Which of 13 crystals that contain indium has an effective electron mass of 0.24 mₑ, within 0.02 mₑ? The effective electron mass is calculated for one candidate at a time with r2SCAN in VASP 6.6.1.

Earlier calculations give the band gap of each candidate, as listed below.

```
candidate	band gap (eV)
AlIn5WO12 (P1)	2.9
LaIn2BiO6 (Pmn2_1)	3.3
Y2ScIn3N6 (C2)	1.8
Al3GaIn2Sb2As4 (C2)	0.7
InSiCN (P3m1)	1.9
Rb2KInF6 (Fm-3m)	6.3
Zn2AlIn3O8 (R-3m)	2.3
GaIn2AsP2 (Cm)	0.8
AlGaIn3P5 (C222_1)	1.6
AlGa2In3As6 (P1)	0.7
Sc2Al2InN5 (C2/c)	2.0
LaInO3 (Pnma)	3.5
In2BiSe4 (P4/nnc)	2.0
```

Among crystals that contain indium, a larger band gap mostly goes with a larger effective electron mass, as earlier results show. We use this to choose among the candidates.

1. We start with AlGaIn3P5, which gives 0.12 mₑ.
2. The value is short of the target, so a crystal with a larger band gap comes next. For Zn2AlIn3O8, with 2.3 eV, the result is 0.25 mₑ.

This crystal meets the target of 0.24 mₑ within the tolerance. The search ends here, after two runs.